A crystal with the wanted Debye temperature among crystals of space group P4/mmm

Question: which of 12 crystals of space group P4/mmm has a Debye temperature of 250 K, within 20 K? The Debye temperature is calculated for one candidate at a time, with PBEsol in Quantum ESPRESSO. Earlier calculations give the volume per atom of each candidate:

| candidate | volume per atom (Å³) |
|---|---|
| NbWSi4 | 13.86 |
| Ca2SbF | 24.13 |
| Al2RhIr | 13.25 |
| NiMo | 12.71 |
| LaPd2Pb | 21.47 |
| ZrTiC2 | 11.41 |
| TaCo2Ir | 12.66 |
| PdRu | 13.93 |
| TaAlPb2O6 | 12.15 |
| TiAl2Ru3 | 13.51 |
| ZnNiAu2 | 14.34 |
| Na4SeS | 24.45 |

Among crystals of space group P4/mmm, a larger volume per atom mostly goes with a lower Debye temperature, according to earlier results. The choice follows this.

First candidate: TaCo2Ir, with a Debye temperature of 459 K. Since the value is too high, a crystal with a larger volume per atom is chosen next. This is ZnNiAu2, with 14.34 Å³, and it gives 258 K. That matches. Search done after two runs.